# Tuning the electron affinity of MgGeN2 (Pna2_1) by thickness of a film with (010) faces

Target: electron affinity of MgGeN2 (Pna2_1) equal to 3.478 eV ± 0.007 eV, varying the thickness of a film with (010) faces. Method: PBE, run in VASP. The set of permitted settings is restricted to 6.7, 10, 13.3 and 16.6 Å.

At 13.3 Å the calculation yields 3.366 eV. This is too low. A single run does not show the direction of change, so a second run is made at 16.6 Å, giving 3.337 eV.

Wrong direction. Next run at 10 Å, on the opposite side: 3.422 eV. The change was in the correct direction but too small. Continuing to 6.7 Å gives 3.481 eV. The tolerance is met, and no further runs are needed. The search took four runs.